At which biaxial strain in the (110) plane does GeO2 (rutile) have a band gap of 0.31 eV? A deviation of up to 0.03 eV is accepted. The search uses PBE calculations run in CP2K 2026.2. Runs are possible only at the following settings: 0, +0.75, +1.5 and +2.25 %.

The first setting is 0 %. It yields 0.83 eV. The first run used a setting at one end of the range. Its result was too high. Only settings on one side now remain. The next run uses +1.5 %. It gives 0.48 eV. A straight line through the last two runs reaches the target at about +2.23 %. The nearest available setting is +2.25 %. It gives 0.30 eV. This value is within the tolerance around the target of 0.31 eV. The search is complete after three runs.